Out of 10 crystals that contain aluminium, I looked for one with an effective electron mass of 0.336 mₑ, within 0.010 mₑ. Each candidate was calculated in turn using PBEsol in VASP.

The minimum direct gap of each candidate is already known from earlier calculations and is listed in the table below.

| candidate | minimum direct gap (eV) |
|---|---|
| LaScAl2O6 (Imm2) | 3.70 |
| AlGa3In2N6 (P31m) | 1.23 |
| Al3Ga3As2N4 (Cm) | 1.90 |
| ScAlP2 (P-4m2) | 1.25 |
| ScAl4InN6 (P3m1) | 1.61 |
| Sc5AlN6 (Cm) | 1.48 |
| Sc2AlGaN4 (Cm) | 1.44 |
| AlGaIn2N4 (I-4) | 0.95 |
| Al2In2Sb3As (Pmm2) | 0.32 |
| Al3InO6 (Pc) | 3.58 |

Among crystals that contain aluminium, previous results show that the effective electron mass is mostly larger where the minimum direct gap is larger, so the choice was guided by the minimum direct gap.

I began with Al3Ga3As2N4, which gives 0.162 mₑ.

The result falls short of the target, so Al3InO6 was chosen for its larger minimum direct gap (3.58 eV). It gives 0.340 mₑ.

This lies close enough to the target of 0.336 mₑ, so the search ended with this crystal after two runs.